A target density of states near the Fermi level among films with (110) faces

A density of states near the Fermi level of 0.285 states/eV per atom, within 0.020 states/eV per atom, is wanted from one of 17 films with (110) faces. Calculations with r2SCAN in VASP test the candidates one after another. We already know the mean nearest-neighbour distances from earlier calculations. They are:

| candidate | crystal structure | film | mean nearest-neighbour distance (Å) |
|---|---|---|---|
| NbAlRu2(110) | Heusler | 4.3 Å | 2.5269 |
| Ta2NbIr(110) | Heusler | 6.8 Å | 2.7216 |
| SrSi2(110) | I4_1/amd | 7.8 Å | 2.6051 |
| AlNiCu(110) | I4mm | 6.2 Å | 2.4171 |
| VWGe4(110) | C2/m | 6.1 Å | 2.5657 |
| LaC2(110) | I4/mmm | 5.5 Å | 1.7421 |
| TaO2(110) | I4_1/amd | 4.3 Å | 1.9247 |
| Ir(110) | fcc | 12.2 Å | 2.6447 |
| MgIr2Si(110) | Heusler | 6.3 Å | 2.5319 |
| NiRu2Si2Ge(110) | P4/mmm | 6.3 Å | 2.4441 |
| LiMgPdSn(110) | F-43m | 4.5 Å | 2.6850 |
| HfTiNbC3(110) | I4mm | 4.5 Å | 2.1473 |
| TiAu4(110) | I4/m | 9.1 Å | 2.7748 |
| SnAs(110) | rock salt | 4.0 Å | 2.7014 |
| TiRu(110) | CsCl type | 6.5 Å | 2.6106 |
| VWSi4(110) | C2/m | 11.7 Å | 2.5202 |
| TiTaSi4(110) | F222 | 8.3 Å | 2.5081 |

Earlier results for films with (110) faces link the two properties: a larger mean nearest-neighbour distance usually means a higher density of states near the Fermi level. We use this to choose. We start with AlNiCu(110), which gives 0.404 states/eV per atom. The value is too high. Next comes HfTiNbC3(110), whose mean nearest-neighbour distance is smaller, at 2.1473 Å. It gives 0.279 states/eV per atom. The target was 0.285 states/eV per atom, and this crystal meets it. We stop after two runs.